# Determination of the share of Li replaced by Ni giving a set lattice parameter a for LiH (rock salt)

For LiH (rock salt), which share of Li replaced by Ni gives a lattice parameter a of 3.9918 Å within 0.0040 Å? Calculations with PBE in GPAW decide. Only the settings 0, 3.7, 6.25 and 12.5 % are available for calculation.

First run, at 12.5 %: 3.9522 Å. Since the first run already sat at an end of the range and came out too low, every remaining candidate lies on one side of it. Next: 6.25 %. Result: 3.9912 Å. The result lies within the tolerance around the target 3.9918 Å. The search stops after two runs.